We search 16 crystals that contain strontium for a minimum direct gap of 0.64 eV, allowing a tolerance of 0.10 eV. Each candidate is treated individually with the unnamed plane-wave code at the r2SCAN level. The formation energy of each candidate, known from earlier calculations, is listed below.

```
candidate,structure,formation energy (eV/atom)
Sr2MgWO6,I4/m,-3.0205
SrCaZrSnO6,F-43m,-2.9547
SrNb6O16,Amm2,-2.9680
Ba2SrCaLi4Bi4,C2/m,-1.0059
SrSn2PbO6,Pmm2,-2.0067
BaSrZr2O6,Amm2,-3.5734
Sr5TeSe4,I4/m,-2.2959
Ba2Na4SrCaBi4,C2/m,-0.8784
SrHf2PbO6,Pmm2,-3.1879
SrHf2PbO6,Amm2,-3.1860
Ba2SrHf3O9,Cmmm,-3.6404
Sr3V2O8,R-3m,-3.1341
Sr3Bi2O8,R-3m,-1.8929
SrCaO2,P-3m1,-2.9578
SrZr2PbO6,P4/mmm,-3.1038
SrZn2AsP,P4mm,-0.7006
```

The choice of the next candidate is informed by earlier results for crystals that contain strontium, in which the minimum direct gap tends to be smaller where the formation energy is higher.

For the first candidate, SrSn2PbO6, the calculation yields 2.95 eV.

This result is too high, so a crystal with a higher formation energy is chosen next: SrZn2AsP, with a formation energy of -0.7006 eV/atom. It gives 0.64 eV.

Its result meets the target of 0.64 eV, so this is the crystal that was looked for.